Among 10 crystals that contain nickel, I looked for one with a Young's modulus of 204.84 GPa, within 3.00 GPa, calculating one at a time with EAM in LAMMPS.

For each candidate, the mean nearest-neighbour distance is known from previous calculations:

| candidate | structure | mean nearest-neighbour distance (Å) |
|---|---|---|
| Fe2CoNi3Pd2 | Pmm2 | 2.5288 |
| Ni4PdPt2 | R3m | 2.5550 |
| Ni5Cu3 | R-3m | 2.5108 |
| Ni2AuPd | I-4m2 | 2.6627 |
| Co2NiPd | R-3m | 2.5197 |
| CoNiPd2 | P2/m | 2.6386 |
| Al2CoNi | I4/mmm | 2.4574 |
| Fe3NiPdPt | P3m1 | 2.4437 |
| Co3Ni4Ag | P2/m | 2.5124 |
| CoNi5Pt2 | Immm | 2.5315 |

Among crystals that contain nickel, a larger mean nearest-neighbour distance has mostly gone with a lower Young's modulus in earlier results. That steered which candidate I picked next.

The first candidate was Ni4PdPt2, and its Young's modulus came out as 152.67 GPa. That is too low, so the next candidate needed a smaller mean nearest-neighbour distance: Al2CoNi, with 2.4574 Å. It gave 225.96 GPa. A straight line through the last two results puts the target at a mean nearest-neighbour distance of about 2.4855 Å. Of the candidates left, Ni5Cu3 comes nearest (2.5108 Å), and it gave 203.58 GPa. Since this is within the tolerance, this crystal is the answer, found after three runs.